### Finding the pressure that gives Mo (bcc) a chosen transverse speed of sound

Task: find the pressure that gives Mo (bcc) a transverse speed of sound of 3.48 km/s, within 0.01 km/s. The answer comes from PBE calculations done in VASP 6.6.1. Only 0, 2.5, 5 and 7.5 GPa are possible as settings for the runs.

At 2.5 GPa, the first value is 3.45 km/s. The result is too low, but a single run does not show the direction. The next run, at 0 GPa, gives 3.41 km/s. Drawing a straight line through the last two results puts the target near 4.4 GPa. The next run is at 5 GPa, the nearest setting available, and gives 3.48 km/s. That lies within the tolerance around the target of 3.48 km/s. The search stops here.